### Dependence of the minimum optical phonon frequency of Na2AlBC2 (P-6m2) on pressure

For Na2AlBC2 (P-6m2), the pressure is sought that gives a minimum optical phonon frequency of 112.7 cm⁻¹, with a tolerance of 1.0 cm⁻¹. All runs use PBEsol in GPAW 26.7.0. The available settings are limited to 0, 2, 4 and 6 GPa, and each run uses one of these.

Run 1, at 6 GPa, gives 132.4 cm⁻¹. The first run used an end setting of the range and its result was too high, so only settings on one side remain. The next is 4 GPa, which gives 126.7 cm⁻¹. On a linear estimate the target lies at about −0.9 GPa. Of the settings available, 0 GPa is nearest. It gives 112.9 cm⁻¹. The result agrees with the target of 112.7 cm⁻¹ to within the tolerance, so the search is complete after three runs.

Each of the runs described is set out in the table that follows, in the order performed.

```
pressure (GPa),min. optical phonon at Γ (cm⁻¹)
6,132.4
4,126.7
0,112.9
```